Search for a prescribed Debye temperature among crystals of space group P4mm

The target is a Debye temperature of 233.4 K within 10.0 K. Candidates are 12 crystals of space group P4mm, calculated successively with PBEsol in VASP. Previously calculated volumes per atom of the candidates are given below.

```
candidate	volume per atom (Å³)
MnFeNiPd	12.5
Na2Mg2SbP	24.0
Cu2Ag2TeSe	18.1
TaAlCoPt	13.7
TiSnPb2O6	13.2
K2Mg2SbP	27.9
NaLiCu2Se2	17.3
TiSnO3	12.9
Al3CoNiPt	12.4
Ba2TiSnO6	13.5
Cs2Mg2SbP	31.7
TiAlCoRh	12.9
```

Guided by earlier results, in which crystals of space group P4mm with a larger volume per atom mostly show a lower Debye temperature, the search proceeds accordingly.

TiSnO3 is tried first, with a Debye temperature of 373.4 K. The result exceeds the target. Next is Na2Mg2SbP, with a larger volume per atom of 24.0 Å³, which yields 300.0 K. Since the value lies above the target, we turn to K2Mg2SbP, whose volume per atom is larger at 27.9 Å³. It gives 277.3 K. The value is too high. Cs2Mg2SbP, with a larger volume per atom (31.7 Å³), gives 202.3 K. No untried candidate has a volume per atom between 27.9 Å³ and 31.7 Å³, the interval implied by the results so far and by the rule guiding the search. The search therefore ends without a match. The closest result is 202.3 K, for Cs2Mg2SbP.